Target band gap among crystals that contain tin

This search goes through 11 crystals that contain tin to find a band gap of 1.51 eV within 0.10 eV. The calculations use HSE06 in the unnamed code, one candidate at a time. The structures were not relaxed with the method used here but with r2SCAN.

For all candidates, the mean atomic mass is known in advance, as listed below.

```
candidate	structure	mean atomic mass (u)
ZnSnSb2	I-42d	106.9
Sn7C	P-43m	105.4
CuAg6Pd5Sn4	Fmm2	107.4
Ag3Pd3Sn2	Pmm2	110.0
NiCuAgSn	P2_1/m	87.2
ScPd2Sn	Heusler	94.1
MgSn2O3	P3m1	51.6
SnC7	P-43m	25.3
SnC	zinc blende	65.4
BaSnO3	cubic perovskite	60.8
Hf3SnO8	Cmmm	65.2
```

The choice of candidates is guided by earlier results for crystals that contain tin. In these, the band gap is mostly smaller when the mean atomic mass is higher. The first calculation, for Ag3Pd3Sn2, gives 0.00 eV. The result is below the target. A lower mean atomic mass is chosen next: NiCuAgSn, with 87.2 u, which gives 0.00 eV. Since the value is too low, MgSn2O3 is taken next for its lower mean atomic mass of 51.6 u. The result is 2.00 eV. A linear estimate from the last two results places the target near a mean atomic mass of 60.3 u. The closest remaining candidate is BaSnO3, at 60.8 u, which gives 2.51 eV. The result for BaSnO3 moved away from the target, against the rule of thumb. The mean atomic mass is therefore not all that counts. Since the value is too high, SnC is taken next for its higher mean atomic mass of 65.4 u. The result is 1.55 eV. This crystal meets the target within the tolerance. The search is complete.